Which of these 11 films with (11-20) faces has a surface energy of 2.1 J/m², to within 0.1 J/m²? We work through them one at a time with PBEsol in VASP 6.6.1.

The following table collects the mean nearest-neighbour distance of the candidates from earlier calculations.

| candidate | crystal structure | film | mean nearest-neighbour distance (Å) |
|---|---|---|---|
| GdY2N3(11-20) | P-3m1 | 3.4 Å | 2.15 |
| Na4TlBrCl4(11-20) | R-3m | 4.1 Å | 2.68 |
| MgO(11-20) | wurtzite | 6.6 Å | 1.92 |
| SiC7(11-20) | P3m1 | 6.6 Å | 1.52 |
| Cd2TeSe(11-20) | R3m | 4.5 Å | 2.62 |
| ZnHgTeSe(11-20) | P3m1 | 10.8 Å | 2.51 |
| AlGaInSb3(11-20) | P3m1 | 4.4 Å | 2.65 |
| HfB2(11-20) | P6/mmm | 9.4 Å | 2.00 |
| GaIn4As3P2(11-20) | R3m | 6.3 Å | 2.53 |
| MgSiN2(11-20) | R3m | 9.2 Å | 1.77 |
| Pb2TeSe(11-20) | R-3m | 9.0 Å | 2.91 |

To pick candidates we lean on earlier results for films with (11-20) faces: those with a larger mean nearest-neighbour distance mostly have a lower surface energy.

We begin with ZnHgTeSe(11-20) and obtain 0.2 J/m². Too low. The next candidate is MgSiN2(11-20), with a smaller mean nearest-neighbour distance of 1.77 Å, and it gives 1.0 J/m². To bring the value up we choose a smaller mean nearest-neighbour distance: SiC7(11-20) has 1.52 Å and gives 2.2 J/m². That meets the target of 2.1 J/m² within the tolerance, and the search stops here.